Using PBEsol in GPAW, we look for the biaxial strain in the (100) plane that brings the band gap of SnSe (Pnma) to 0.55 eV, allowing a tolerance of 0.01 eV. The structures used here had previously been relaxed with rev-vdW-DF2. No settings other than -1.2, 0, +1.2 and +2.4 % were considered in the runs.

We begin at 0 %, where the calculation yields 0.47 eV. That falls short of the target. To learn which way the value moves, a second run is made at +2.4 %, yielding 0.63 eV.

Fitting a straight line to the last two results gives an estimate of about +1.2 %. The nearest available choice is +1.2 %, where the calculation returns 0.55 eV. The value falls within the tolerance, and the search stops here, having used three runs.